We seek a crystal with a bulk modulus of 59 GPa, within 3 GPa, among 10 crystals that contain silver. Each candidate is calculated in turn with PET-MAD-S 1.6, using UPET 0.3.1. The starting point is the volume per atom of each candidate, taken from earlier calculations. The table lists them.

| candidate | volume per atom (Å³) |
|---|---|
| CuAgHgGeS4 (I-4) | 21.5 |
| AlCuAg2 (Pmm2) | 15.1 |
| Cs2ScAgCl6 (P4/mmm) | 29.6 |
| Al2CuAg2 (Immm) | 15.4 |
| CsRbInAgCl6 (F-43m) | 28.7 |
| CuAgSb2S4 (Pmn2_1) | 22.4 |
| CuAgSn (I4/mmm) | 18.4 |
| CdAg2SnSe2S2 (P1) | 26.5 |
| Ca2AgPb (Amm2) | 28.9 |
| CaMgInAgSe4 (I-4) | 29.2 |

Among crystals that contain silver, a larger volume per atom mostly goes with a smaller value of the bulk modulus, according to earlier results. The search uses this relation.

First, Cs2ScAgCl6 is examined. Its bulk modulus is 22 GPa.

The result is below the target. Moving to a smaller volume per atom leads to CuAgSb2S4, whose volume per atom is 22.4 Å³. The calculation gives 38 GPa.

Since the result is too low, a candidate with a smaller volume per atom is chosen. Al2CuAg2 has a volume per atom of 15.4 Å³ and gives 96 GPa.

A straight line through the last two results puts the target at a volume per atom of about 19.9 Å³. Of the remaining candidates, CuAgSn comes nearest, with 18.4 Å³. It gives 78 GPa.

A linear estimate based on the two most recent results suggests a volume per atom of about 21.6 Å³. The nearest remaining crystal is CuAgHgGeS4, whose volume per atom is 21.5 Å³. It gives 63 GPa.

The search ends without a match. The results so far and the rule that guided the search put the volume per atom of the wanted crystal between 21.5 Å³ and 22.4 Å³. None of the untried candidates falls in that range. The closest result was that of CuAgHgGeS4, at 63 GPa.